Which of these 9 crystals of four elements has a band gap of 1.1 eV, within 0.1 eV? I calculated the band gap one candidate at a time with HSE03 in VASP. These runs start from structures that HSE06 had already relaxed.

For reference, the mean atomic mass of each candidate, known beforehand:

| candidate | mean atomic mass (u) |
|---|---|
| RuPb2BiO6 (Fm-3m) | 82 |
| InAgTeSe (I2_12_12_1) | 107 |
| Mg3ZnSe2S2 (Pm) | 45 |
| Ba2RuBiO6 (Fm-3m) | 68 |
| Cs2AgBiBr6 (Fm-3m) | 106 |
| Cu2ZnSnS4 (I-42m) | 55 |
| Mg3ZnSe2S2 (Cmm2) | 45 |
| LaBiTeO2 (I4mm) | 101 |
| InAgTeSe (Pc) | 107 |

Among crystals of four elements, a higher mean atomic mass has mostly gone with a smaller band gap in earlier results, so the search uses that as a guide.

First candidate: RuPb2BiO6. Its band gap comes out at 0.6 eV. Too low. Going to a lower mean atomic mass, I picked Ba2RuBiO6 (68 u), which gives 1.1 eV. This crystal fits the target of 1.1 eV. The search ends here.